We search 12 crystals that contain tin for a formation energy of 0.50 eV/atom, allowing 0.10 eV/atom. The candidates are calculated one after another with PBE, using GPAW 26.7.0.

For each candidate the volume per atom is already known from earlier calculations:

```
candidate                  volume per atom (Å³)
ZrGe3Sn4 (P3m1)                          31.310
Ge7Sn3C2 (Cm)                            22.129
LiScSn (half-Heusler)                    21.113
SiGe4Sn3C2 (Cm)                          21.234
HgSnTeSe (P4/mmm)                        28.398
Sn2O3 (P2_1/c)                           14.451
CsSnF3 (cubic perovskite)                22.034
Sr2TiSnO6 (P4/m)                         12.967
Cd3HgPd3Sn (Pm)                          19.014
CdSnO3 (R-3)                             13.454
Ge7Sn3 (Cm)                              27.420
ZnSnTe2 (I4/mcm)                         28.557
```

Among crystals that contain tin, a larger volume per atom mostly goes with a higher formation energy, according to earlier results. We use this to choose the next candidate.

Our first choice is CdSnO3, and its formation energy is −1.42 eV/atom.

This is too low, so the next candidate should have a larger volume per atom: Ge7Sn3C2, with 22.129 Å³. It gives 0.46 eV/atom.

This crystal meets the target of 0.50 eV/atom within the tolerance, so it is the one we wanted.